# Selecting one of the crystals that contain tantalum by its maximum zone-centre phonon frequency without LO shift

The problem is to find which of 12 crystals that contain tantalum has a maximum zone-centre phonon frequency without LO shift of 384 cm⁻¹, within 20 cm⁻¹. The maximum zone-centre phonon frequency without LO shift is calculated with PET-OMat-S in UPET 0.3.1, for one candidate at a time. Earlier calculations provide the volume per atom for every candidate. These values are collected below.

| candidate | volume per atom (Å³) |
|---|---|
| Ta6GaSn (P-6m2) | 18.3 |
| TaNb3N4 (P-6m2) | 10.9 |
| Ta3VC4 (C2/m) | 10.8 |
| TaAl2Co (P4/mmm) | 14.5 |
| TaWMoN3 (R3) | 10.5 |
| HfTaNb2N4 (Pmm2) | 11.0 |
| Ta2NbP3 (P-6) | 18.0 |
| TaNbMo3 (R3m) | 16.7 |
| TaWMoAs3 (R3) | 16.8 |
| TaWAs2 (Pmm2) | 17.0 |
| TiTa2Co9 (P4/mmm) | 11.8 |
| HfTaAlN3 (P3m1) | 10.4 |

Among crystals that contain tantalum, a larger volume per atom has mostly gone together with a lower maximum zone-centre phonon frequency without LO shift in earlier results. We use this tendency to choose among the candidates. The first calculation, for TaWAs2, yields a maximum zone-centre phonon frequency without LO shift of 262 cm⁻¹. Since the value is too low, the next candidate should have a smaller volume per atom. We choose TaAl2Co (14.5 Å³), which gives 385 cm⁻¹. The result matches the target of 384 cm⁻¹ within the tolerance, so this is the crystal we were looking for.